### Pressure that gives ZnPbS2 (R-3m) the wanted lattice parameter c

For ZnPbS2 (R-3m), the lattice parameter c depends on the pressure. This search finds the pressure that gives a lattice parameter c of 19.1553 Å, within 0.0200 Å. The calculations are done with PBE in Quantum ESPRESSO 7.5. Runs are possible only at the following settings: 0, 2, 4 and 6 GPa.

The starting setting is 0 GPa. The calculated value there is 19.5557 Å. The current value is too high. It is known that pressure usually shortens the lattice parameters. The search therefore moves to 2 GPa, which gives 19.4064 Å. The last two results define a straight line. This line meets the target at about 5.4 GPa. The next run uses the nearest setting, 6 GPa, and gives 19.1632 Å. The target of 19.1553 Å is reached within the tolerance. The search stops after three runs.